rSCAN calculations in VASP, one candidate at a time, seek a band gap of 0.404 eV (within 0.100 eV) among 9 crystals of space group I-4m2. Structures had been relaxed with PBE before these calculations.

Known mean atomic mass of the candidates:

\begin{tabular}{lr}
\hline
candidate & mean atomic mass (u) \\
\hline
TiMoN & 52.6 \\
HfSi2SnO8 & 40.1 \\
MgHg2Te2Se & 126.6 \\
AlGa4Sb5 & 91.5 \\
PbBi2Te2S2 & 134.9 \\
AlGa4P5 & 46.1 \\
YAl2Ga4SbN8 & 41.0 \\
In3Sb2P & 103.2 \\
GeO2 & 34.9 \\
\hline
\end{tabular}

For crystals of space group I-4m2, earlier results link a higher mean atomic mass mostly to a smaller band gap. The search uses this to choose candidates.

The first candidate is AlGa4P5, with a band gap of 1.886 eV. The result is too high, so AlGa4Sb5 follows, with a higher mean atomic mass of 91.5 u. It yields 0.323 eV. The value falls inside the tolerance, so the search stops with this crystal.